The aim is to find the pressure at which Mn2FeSnC (P4/mmm) has a lattice parameter a of 3.9290 Å (within 0.0030 Å), using SevenNet-0 calculations carried out with SevenNet 0.13.0. Runs are restricted to 0, 2, 4 and 8 GPa.

The first run, at 0 GPa, gives 3.9440 Å.

The value obtained so far is too high. Since pressure usually shortens the lattice parameters, the next run uses 2 GPa, which gives 3.9293 Å.

The result meets the target of 3.9290 Å within the tolerance, which ends the search.